At what strain along [0001] under uniaxial stress does the mean nearest-neighbour distance of LuYAl2O6 (P-3m1) come to 1.9355 Å within 0.0010 Å? I determined this with PBEsol calculations in VASP. The available runs cover 0, +1.2, +2.4 and +3.6 % and nothing in between.

I start at +2.4 % and get 1.9435 Å. With the value too high, I used what is known from physics: stretching a crystal usually moves its atoms apart. That pointed me to 0 %, and the run gave 1.9288 Å. A linear estimate gives about +1.1 %. The nearest available setting is +1.2 %, and there the value is 1.9359 Å. At +1.2 % I get 1.9359 Å, which meets the target of 1.9355 Å. In total I made three runs.